### Biaxial strain in the (001) plane as a route to a target strain normal to the plane in BP (zinc blende)

To find the biaxial strain in the (001) plane that brings the strain normal to the plane of BP (zinc blende) to -1.4 % within 0.1 %, runs with PBEsol in Quantum ESPRESSO 7.5 are made at several settings. Runs could be performed at -3, -1.5, +1.5 and +3 % and at no other settings.

The first run, at +1.5 %, gives -0.7 %. The value so far was too high. Since a crystal that is stretched in a plane usually gets thinner across it, the next run moved to +3 %, which gave -1.4 %. That result is within the tolerance, and no further runs were needed.